Locating the biaxial strain in the (0001) plane that gives NiTe (NiAs type) a chosen maximum zone-centre phonon frequency without LO shift

For NiTe (NiAs type), the question is which biaxial strain in the (0001) plane gives a maximum zone-centre phonon frequency without LO shift of 188.65 cm⁻¹, to within 0.50 cm⁻¹. It is answered with r2SCAN calculations in the unnamed code. Calculations are restricted to -0.5, 0, +0.5 and +1 %, with no values in between.

Starting at +0.5 % gives 195.52 cm⁻¹.

This lies above the target, and one point gives no direction. A second run at -0.5 % returns 188.61 cm⁻¹.

That is close enough to 188.65 cm⁻¹, and the search finishes here.